### The density of states near the Fermi level of crystals of space group R-3m that contain rhodium: a targeted search

We look for a crystal among 11 crystals of space group R-3m that contain rhodium whose density of states near the Fermi level is 1.411 states/eV per atom, to within 0.050 states/eV per atom. Each candidate is calculated separately with PBE, using SIESTA. The following table gives the known mean atomic mass of the candidates.

```
candidate	mean atomic mass (u)
PtRh	149
NaRhO2	39
Al4CoRh	45
RhMo	99
Al2Cu3Rh3	69
Co2PtRh	104
Co3Rh	70
TiAl2Rh	51
Al2Cu5Rh	59
RhRu	102
Co2RhIr	103
```

The choice is guided by earlier results for crystals of space group R-3m that contain rhodium. In those, crystals with a higher mean atomic mass mostly show a higher density of states near the Fermi level. We start with Co2RhIr and obtain a density of states near the Fermi level of 1.479 states/eV per atom. We are above the target and go to a lower mean atomic mass: the calculation for RhMo, with a mean atomic mass of 99 u, yields 0.944 states/eV per atom. Too low. The next candidate should have a higher mean atomic mass, so we take RhRu, whose mean atomic mass is 102 u. Result: 1.066 states/eV per atom. At this point the protocol stops. The rule we followed, together with the results collected so far, places the mean atomic mass of the wanted crystal between 102 u and 103 u. No candidate that remains untried has a mean atomic mass in that interval. The nearest value we obtained was 1.479 states/eV per atom, for Co2RhIr.